Out of 11 crystals with the rock-salt structure, the goal is one with a longitudinal speed of sound of 6.7 km/s, within 0.1 km/s. Candidates are calculated one after another with AM05 in SIESTA 5.4.2. Earlier calculations give the following mean nearest-neighbour distances for the candidates:

```
candidate  mean nearest-neighbour distance (Å)
YS                                       2.733
SrO                                      2.575
HfC                                      2.302
KH                                       2.848
TaGe                                     2.603
TaC                                      2.217
YP                                       2.803
LiH                                      2.011
SnSb                                     3.059
PbSe                                     3.085
PbS                                      2.978
```

Among crystals with the rock-salt structure, a larger mean nearest-neighbour distance has mostly gone together with a lower longitudinal speed of sound in earlier results, and we can use that to pick candidates.

For KH, the first one tried, the longitudinal speed of sound is 4.3 km/s. We are below the target, so I chose SrO, which has a smaller mean nearest-neighbour distance (2.575 Å). The calculation gives 5.9 km/s. The result is below the target, so I moved to a crystal with a smaller mean nearest-neighbour distance, namely TaC (2.217 Å). That gives 6.7 km/s. So this crystal is the one, found after three runs.